Calculations with PBEsol in GPAW were run on one candidate at a time to find which of 9 crystals of space group I-4 had a minimum direct gap of 2.64 eV, within 0.20 eV. Before these calculations, the structures had been relaxed with r2SCAN.

Values of mean atomic mass, available in advance for all candidates, are listed here.

| candidate | mean atomic mass (u) |
|---|---|
| MgCdSn2P4 | 62 |
| Al2CuAuS4 | 55 |
| YScGa2N4 | 41 |
| BeSeO4 | 25 |
| LiGeBO4 | 22 |
| MoSnS4 | 57 |
| NaLaW2O8 | 55 |
| BeTeO4 | 33 |
| BeSO4 | 18 |

For crystals of space group I-4, earlier results indicated that minimum direct gap mostly fell as mean atomic mass rose, with a higher mean atomic mass giving a smaller minimum direct gap. Candidates were chosen accordingly.

MoSnS4 was calculated first and gave 0.21 eV. The value was too low. The search moved to a lower mean atomic mass with YScGa2N4 (41 u), which gave 2.67 eV. With a result within the tolerance around the target of 2.64 eV, this crystal was taken as the match after two runs.